At what pressure does the volume per atom of LiNbO3 (R3c) come to 10.43 Å³, to within 0.05 Å³? I looked for it with PBEsol, run in the unnamed code. The runs are limited to -2, -1, 0 and 3 GPa.

Starting at 0 GPa, I got 10.52 Å³. Right now the value is too high. Since pressure lowers the volume per atom, I moved to 3 GPa. The value there is 10.26 Å³. I ran out of settings to try. The target of 10.43 Å³ is bracketed by 0 GPa and 3 GPa, which sit next to each other. Neither result is close enough. The best available is 0 GPa, at 10.52 Å³. Drawing a straight line between the two results, the target would fall at about 1.0 GPa.